# Crystals of four elements with a target density: a computational search

To identify which of 10 crystals of four elements has a density of 3.2 g/cm³ within 0.3 g/cm³, we compute the density of individual candidates sequentially with MACE-MPA-0 in MACE 0.3.16.

The mean atomic mass of each candidate, already known, is listed below.

```
candidate    structure  mean atomic mass (u)
Al3InAs2P2        Pmm2                    51
KHf2BiO6        P4/mmm                    70
ZrTiSn2O6          R3m                    47
FeNi4Ir2Ge      P4/mmm                    93
NaMnPO4           Pnma                    25
AlGaInAs3         P3m1                    73
MnFe4Ni3Pt2         Pm                    84
MgSi2GeO7           C2                    24
ZrHf3C2N2         P4mm                    85
MgCd3Se2S2        P3m1                    73
```

For crystals of four elements, prior data suggest that the mean atomic mass and the density rise together: a higher mean atomic mass mostly coincides with a higher density. This relation is used to guide the search.

1. The search starts with KHf2BiO6, which gives 8.3 g/cm³.
2. The value lies above the target. The next candidate, NaMnPO4, has a lower mean atomic mass of 25 u and gives 3.3 g/cm³.

The target is reached by NaMnPO4, which gives 3.3 g/cm³, after two runs in total.